### Tuning the band gap of In2Ge2O7 (C2/m) by strain along [010] under uniaxial stress

At which strain along [010] under uniaxial stress does In2Ge2O7 (C2/m) reach a band gap of 1.90 eV, within 0.01 eV? We answer this with rev-vdW-DF2 calculations in CP2K 2026.2. Before these calculations, the crystal structures were relaxed with PBEsol. The available settings are -2, -1, 0, +1 and +2 %, and runs are limited to these.

The first run, at 0 %, gives 1.96 eV. That is too high, and one run does not show which way to go, so a second run follows at +1 %. It gives 1.93 eV. Drawing a straight line through the last two points puts the target near +2.0 %. We run the closest available setting, +2 %, and get 1.90 eV. The target of 1.90 eV is thus met within the tolerance after three runs.

Each of the runs just described is listed below, in the order in which it was made.

| strain (%) | band gap (eV) |
|---|---|
| 0 | 1.96 |
| 1 | 1.93 |
| 2 | 1.90 |